## Searching films with (11-20) faces for a crystal with a given ionisation energy

We calculate the ionisation energy of 10 films with (11-20) faces one by one with HSE06@PBE in GPAW until one reaches 6.022 eV within 0.100 eV. Before these calculations, PBE relaxes all crystal structures.

The table shows the band gap of every candidate, taken from earlier calculations.

| candidate | crystal structure | film | band gap (eV) |
|---|---|---|---|
| LiTaO3(11-20) | R-3 | 7.9 Å | 5.9 |
| AlGaO3(11-20) | R-3 | 7.4 Å | 3.9 |
| SrHfCO(11-20) | R3m | 6.9 Å | 1.5 |
| LaBiS3(11-20) | P3m1 | 9.2 Å | 2.7 |
| AlGaInN3(11-20) | P3m1 | 6.6 Å | 2.1 |
| CaHfO2F2(11-20) | R3m | 7.4 Å | 5.7 |
| SiGe3(11-20) | R3m | 10.0 Å, H-capped | 1.5 |
| MgZnCdTe3(11-20) | P3m1 | 4.5 Å | 3.0 |
| InP(11-20) | wurtzite | 6.3 Å | 1.9 |
| GeSnTeSe(11-20) | R3m | 8.5 Å | 1.2 |

The choice follows a trend from earlier results for films with (11-20) faces: where the band gap is larger, the ionisation energy is mostly higher.

Our first calculation, for SiGe3(11-20), yields an ionisation energy of 4.766 eV. Too low. We therefore turn to MgZnCdTe3(11-20), whose band gap is larger at 3.0 eV, and obtain 6.066 eV. With this result the crystal matches 6.022 eV, and the search stops after two runs.